Which of 9 crystals of space group R3m that contain silicon has a Debye temperature of 480 K, within 9 K? The Debye temperature is calculated for one candidate at a time with PET-OMat-S in UPET.

Earlier calculations provide the volume per atom for every candidate, as shown below.

| candidate | volume per atom (Å³) |
|---|---|
| MoSiC2 | 11.625 |
| CoNiMoSi3 | 13.703 |
| Li2CdSiGe2 | 19.384 |
| Ti2Ni2SiGe | 14.792 |
| HfSiC2 | 13.342 |
| VSi4C5 | 10.720 |
| Si3Ge4Sn3 | 26.373 |
| TiCoPt3Si10 | 15.707 |
| TiCoPd3Si10 | 15.578 |

Earlier results for crystals of space group R3m that contain silicon show that those with a larger volume per atom mostly have a lower Debye temperature, which guides the choice of candidates.

The first calculation, of TiCoPd3Si10, yields 381 K.

Too low, so the search turns to a smaller volume per atom, choosing HfSiC2 (13.342 Å³), which gives 388 K.

To raise the result, VSi4C5, with a smaller volume per atom of 10.720 Å³, is calculated next: 907 K.

To lower the result, MoSiC2, with a larger volume per atom of 11.625 Å³, is calculated next: 523 K.

No untried candidate has a volume per atom between 11.625 Å³ and 13.342 Å³, the interval in which the sought crystal is expected to lie according to the results so far and the rule guiding the search. The search therefore closed with MoSiC2 as the closest case, at 523 K.